The question is which of 10 crystals of four elements has an effective electron mass within 0.04 mₑ of 1.06 mₑ. Calculations with PBE+D3(BJ) in CP2K are made for one candidate after another.

The band gap of each candidate is known from earlier calculations. The following table lists these values.

<table>
<tr><th>candidate</th><th>structure</th><th>band gap (eV)</th></tr>
<tr><td>CsRbGeF6</td><td>F-43m</td><td>6.0</td></tr>
<tr><td>AlGa2InAs4</td><td>P-4m2</td><td>0.3</td></tr>
<tr><td>MgPb5Te3Se3</td><td>P3m1</td><td>0.6</td></tr>
<tr><td>Al3InSbAs3</td><td>Ima2</td><td>0.6</td></tr>
<tr><td>CsLuC2O6</td><td>C2/c</td><td>4.4</td></tr>
<tr><td>Na3PN2O6</td><td>Imm2</td><td>2.4</td></tr>
<tr><td>SrCuBiO3</td><td>Cmcm</td><td>1.5</td></tr>
<tr><td>MgZn2CdO4</td><td>Cm</td><td>0.7</td></tr>
<tr><td>SiGeSn2O8</td><td>C2</td><td>2.6</td></tr>
<tr><td>Sb6Te6Se2S</td><td>Cm</td><td>0.3</td></tr>
</table>

Within crystals of four elements, earlier results show a trend. Those whose band gap is larger mostly have an effective electron mass that is larger. This trend guides which candidate is taken next.

The first candidate, SiGeSn2O8, gives 0.46 mₑ. Being below the target, this calls for a candidate with a larger band gap. CsLuC2O6, at 4.4 eV, gives 1.06 mₑ. With this result, the target of 1.06 mₑ is met within the tolerance. The crystal sought has thus been found.